**A scan over the pressure to reach a wanted mean nearest-neighbour distance for WSnO5 (Pmn2_1)**

For WSnO5 (Pmn2_1), we look for the pressure at which the mean nearest-neighbour distance comes to 1.900 Å within 0.001 Å. All runs use SevenNet-l3i5 and are done in SevenNet. Runs can be done at 0, 3, 6 and 9 GPa, but not at any setting in between or beyond.

At 0 GPa, the first result is 1.913 Å. The current result is too high. Given that pressure usually brings the atoms closer together, the setting 6 GPa is the sensible next step, and it yields 1.899 Å. That meets the target of 1.900 Å. The search is complete after two runs. If we interpolate between the runs, the value of exactly 1.900 Å falls at about 5.57 GPa.